Finding the right biaxial strain in the (001) plane for a chosen volume per atom in CdS (rock salt)

At which biaxial strain in the (001) plane does the volume per atom of CdS (rock salt) reach 20.351 Å³, give or take 0.060 Å³? Calculations with PBEsol in GPAW can answer that. Runs are possible at 0, +1.5, +3 and +4.5 %, and at no other settings.

The first run, at 0 %, gives 19.585 Å³. The value so far is too low. Since stretching a crystal usually gives it more volume, the next setting to try is +1.5 %, which gives 19.958 Å³. The last two runs, joined by a straight line, reach the target at roughly +3.1 %. So the next run is at +3 %, the nearest setting available, giving 20.342 Å³. This is close enough to the target of 20.351 Å³, and the search stops.